At which pressure does Si (Pm-3m) reach a lattice parameter a of 2.463 Å, within 0.003 Å? This is answered with PBE calculations in VASP. Only the settings 0, 2.5, 5 and 10 GPa are available for calculation.

The search starts at 0 GPa, which gives 2.530 Å. The search has so far given a value that is too high. We used the fact that pressure usually shortens the lattice parameters to choose the next setting. That setting is 2.5 GPa. The result is 2.510 Å. A linear estimate gives about 8.4 GPa. The nearest setting that can be used is 10 GPa. It gives 2.462 Å. This is within the tolerance. The search is complete.